For CaMg2Bi2 (P-3m1), the strain along [11-20] under uniaxial stress is sought at which the maximum zone-centre phonon frequency without LO shift equals 187.26 cm⁻¹ within 0.40 cm⁻¹. All runs use SevenNet-0 in SevenNet 0.13.0. Of all possible settings, only -4.5, -3, -1.5 and 0 % are covered by calculations.

At -4.5 %, the starting point, the result is 193.45 cm⁻¹. Too high a value at the very first setting, which lies at one end of the range, leaves settings on one side only. Of these, -3 % is tried next and gives 190.40 cm⁻¹.

A straight line through the last two runs reaches the target at about -1.5 %. The nearest available setting is -1.5 %, which gives 187.41 cm⁻¹. That result meets the target of 187.26 cm⁻¹ within the tolerance, so no further runs are needed.